We searched for the strain along [001] under uniaxial stress that brings the volume per atom of TiAg (P4/nmm) to 15.972 Å³ within 0.005 Å³, calculating each setting with LDA in the unnamed code. Calculations are available only at -1.5, -0.75, 0, +0.75 and +1.5 %, so the answer is limited to these settings.

A first calculation at +0.75 % yields 16.045 Å³. So far the result is too high. Because stretching a crystal usually gives it more volume, the search continued with 0 % and obtained 16.018 Å³. A straight line through the last two runs reaches the target at about −1.28 %. The nearest available setting is −1.5 %, which gives 15.972 Å³. That is close enough to the target, 15.972 Å³, and the search stops here after three runs.